Setting the transverse strain of AlIn2AsP2 (Cm) through adjustment of the strain along [010] under uniaxial stress

The question addressed here is which strain along [010] under uniaxial stress gives AlIn2AsP2 (Cm) a transverse strain of -0.596 %, to within 0.060 %. Runs are carried out with LDA in SIESTA 5.4.2. Calculations can be run only at the following settings: -2, -1, +1 and +2 %.

Starting at +1 % yields -0.279 %. It is known that a crystal that is stretched in one direction usually shrinks across it. With the present value too high, the search therefore moves to +2 %, which returns -0.562 %. With this the target of -0.596 % is met to within tolerance, and no further runs are needed.